This section describes a search: at which biaxial strain in the (001) plane does the minimum direct gap of SiGeO4 (Cmmm) come to 5.174 eV, within 0.020 eV? The calculations were done with G0W0@PBE, using VASP. All structures used here were first relaxed with PBE. The choice is limited to -0.8, 0, +0.8 and +1.6 %. Runs at other settings are not possible.

Our starting point is 0 %, which gives 5.051 eV. Too low so far. We need a second point to see the trend, and a run at +0.8 % gives 4.931 eV. Following a straight line through the last two runs leads to roughly −0.82 %. The closest available setting, −0.8 %, yields 5.182 eV. With this result inside the tolerance, the search is complete. It took three runs in total.